**Effect of strain along [010] under uniaxial stress on the volume per atom of Bi2Sb2Te3Se3 (Cm)**

The question is at which strain along [010] under uniaxial stress the volume per atom of Bi2Sb2Te3Se3 (Cm) reaches 29.68 Å³, within 0.02 Å³. We answer it with PBE+D3(BJ) calculations in VASP 6.6.1. Keep in mind that the calculations are available at -3, -2, -1 and 0 % and at no other settings.

We start at 0 %. This gives 29.88 Å³. At this point the result is too high. It is known that stretching a crystal usually gives it more volume. Following that, the next run uses -2 %, and the value there is 29.68 Å³. This falls inside the tolerance, so no further runs are needed. In total the search took two runs.